The search looked for a density of states near the Fermi level of 0.728 states/eV per atom, within 0.040 states/eV per atom, among 13 crystals that contain titanium. Each candidate was calculated in turn in SIESTA at the WC level. Structural relaxation had been done beforehand with LDA.

The candidates are listed below with their known mean atomic mass.

| candidate | structure | mean atomic mass (u) |
|---|---|---|
| TiN | rock salt | 30.9 |
| TiCrRu2N2 | P4mm | 55.0 |
| Zr2Ti3N5 | R-3m | 39.6 |
| TiRu2MoN2 | P4mm | 62.3 |
| La2TiMnO6 | Fm-3m | 47.7 |
| HfTi2CN2 | P-3m1 | 52.4 |
| KBaTi2O6 | P4/mmm | 36.8 |
| TiSi | Pnma | 38.0 |
| TiRu2WN2 | P4mm | 77.0 |
| HfTiRu2N2 | P4mm | 76.1 |
| TiAg | P4/nmm | 77.9 |
| La2TiVO6 | Fm-3m | 47.3 |
| TiSi2 | Fddd | 34.7 |

In earlier results for crystals that contain titanium, those with a higher mean atomic mass tended to have a higher density of states near the Fermi level. Candidates were chosen with this in mind.

The search began with TiSi2, which gave 0.355 states/eV per atom.

A candidate with a higher mean atomic mass was needed because the result was too low. HfTi2CN2, with 52.4 u, gave 0.318 states/eV per atom.

For HfTi2CN2, the result departed from the target in spite of its mean atomic mass, so the rule of thumb did not fully hold. Since the value fell short of the target, the next candidate was TiRu2WN2, with a higher mean atomic mass of 77.0 u. Its result was 0.701 states/eV per atom.

With this result the crystal sought was found, and no further candidates were calculated.